# Determination of the strain along [100] under uniaxial stress that gives LiScAs2O7 (C2) a specified density

For LiScAs2O7 (C2), the strain along [100] under uniaxial stress is sought at which the density equals 3.807 g/cm³ within a tolerance of 0.005 g/cm³. The density is calculated with PBEsol using VASP 6.6.1. Calculations are available only at -2.4, -1.2, 0, +1.2 and +2.4 %.

At -2.4 %, the starting point, the calculation gives 3.832 g/cm³.

The value obtained so far is too high. Since stretching a crystal usually lowers its density, the next setting is -1.2 %, which gives 3.808 g/cm³. This is within the tolerance of the target, and the search ends here.